Among 10 crystals that contain germanium, I looked for one with a minimum direct gap of 6.01 eV, within 0.20 eV, calculating one at a time with HSE06 in the unnamed plane-wave code.

The table below collects the mean nearest-neighbour distance of the candidates from earlier calculations.

| candidate | mean nearest-neighbour distance (Å) |
|---|---|
| CdGeO3 (R-3) | 1.9457 |
| In2GeTe (I-42d) | 2.7023 |
| Ca6SiGeO2 (P4/mmm) | 2.5487 |
| ZrGeO4 (I4_1/a) | 1.8297 |
| ZrGe2O6 (P-31m) | 1.9107 |
| MgGeO3 (R-3) | 1.8917 |
| Cu2HgGeTeSeS2 (Cm) | 2.3813 |
| GePb3O4 (I4mm) | 2.1472 |
| TiMnIrGe (F-43m) | 2.5802 |
| ZnGeO3 (Pnma) | 1.9115 |

Among crystals that contain germanium, a larger mean nearest-neighbour distance has mostly gone with a smaller minimum direct gap in earlier results. That steered which candidate I picked next.

Starting with GePb3O4, I got a minimum direct gap of 2.73 eV. Since the result was too low, I moved to a crystal with a smaller mean nearest-neighbour distance, ZrGeO4 (1.8297 Å), and got 5.97 eV. That matches the target of 6.01 eV, so the search among the crystals ended here after two runs.